Out of 10 crystals of space group P31m that contain phosphorus, which one has a band gap of 1.57 eV (within 0.06 eV)? To find out, we calculated the band gap for the candidates one after the other, using PBEsol in Quantum ESPRESSO.

We start from the volumes per atom of the candidates, which were calculated before:

```
candidate     volume per atom (Å³)
Al6P5N                        18.3
B6Sb3AsP2                     14.9
AlGa5P6                       20.1
B6AsP2N3                       9.0
Al6SbAs3P2                    22.9
Sc2AlGa3P6                    22.0
Al2Ga3InP3N3                  15.8
Al5GaP6                       20.4
Sc2AlGa3P5N                   20.0
Al3Ga3As2PN3                  16.1
```

Among crystals of space group P31m that contain phosphorus, earlier results show that a larger band gap is mostly found where the volume per atom is larger. This guided our choice. The first candidate is Al6P5N, and its band gap comes out as 1.41 eV. That falls short of the target. Moving to a larger volume per atom, we tried Sc2AlGa3P5N at 20.0 Å³, which gives 0.22 eV. This goes against the rule of thumb: Sc2AlGa3P5N takes us further from the target. Clearly the volume per atom does not decide everything, so we continued. Since the result is below the target, a crystal with a larger volume per atom is chosen next. This is Al6SbAs3P2, whose volume per atom is 22.9 Å³, and it gives 1.55 eV. So this is the crystal we were looking for.